Which of 13 crystals that contain arsenic has a minimum direct gap of 0.325 eV, within 0.040 eV? The minimum direct gap is calculated with WC in SIESTA, one candidate at a time. Relaxation of the structures had been done with r2SCAN in advance.

For every candidate the mean atomic mass is known beforehand. It is given below.

```
candidate    structure  mean atomic mass (u)
AlIn2AsN4          I-4                    48
AlGa2As3          P3m1                    65
AlAsO4             I-4                    28
B3SbAs2           Imm2                    51
Ga5As4P           Imm2                    68
Al2Ga3InAs6         Cm                    69
Al5Ga3As8           Cm                    59
Mg3As2           Pn-3m                    45
B3As2N            Imm2                    33
GaAlAs2            R3m                    62
Al2In4As5P        P3m1                    77
AlIn3As2P2         R3m                    73
Al3Ga3AsP5        P3m1                    43
```

For crystals that contain arsenic, a higher mean atomic mass has mostly been found together with a smaller minimum direct gap in earlier results. The next candidate was selected on this basis.

1. For AlIn3As2P2, taken first, the minimum direct gap is found to be 0.464 eV.
2. Too high. Next is Al2In4As5P, whose mean atomic mass is higher (77 u). Result: 0.333 eV.

With this result the search ends, since this crystal is the one being looked for.